There are 12 crystals that contain nitrogen. We need one with a Young's modulus of 353 GPa within 20 GPa. Each candidate is run separately with PBE in VASP 6.6.1. Volume per atom for each candidate, known from earlier calculations:

| candidate | structure | volume per atom (Å³) |
|---|---|---|
| LiRuN | P6_3mc | 12.749 |
| Sc2AlN3 | Immm | 10.605 |
| Nb4CN3 | Pm-3m | 10.903 |
| SiGe5N8 | R-3m | 9.931 |
| Ta4C3N | Pm-3m | 11.121 |
| TaVN2 | P-6m2 | 9.882 |
| TiWN | P3m1 | 12.279 |
| AlIn3N4 | Pm-3m | 12.083 |
| GaAlN2 | P3m1 | 11.200 |
| Sc4CN3 | Pm-3m | 11.847 |
| Sn3N4 | P6_3/m | 17.158 |
| Y2ScInN4 | Cm | 13.571 |

Earlier results for crystals that contain nitrogen show that a larger volume per atom mostly goes with a lower Young's modulus. This guides the choice. Sn3N4 is calculated first and gives 94 GPa. The value falls short. A crystal with a smaller volume per atom should help. Y2ScInN4, at 13.571 Å³, gives 238 GPa. By a straight line through the last two results, the target lies near 10.706 Å³ in volume per atom. Sc2AlN3 is closest at 10.605 Å³. It gives 358 GPa. This is the crystal in question, and the search is done.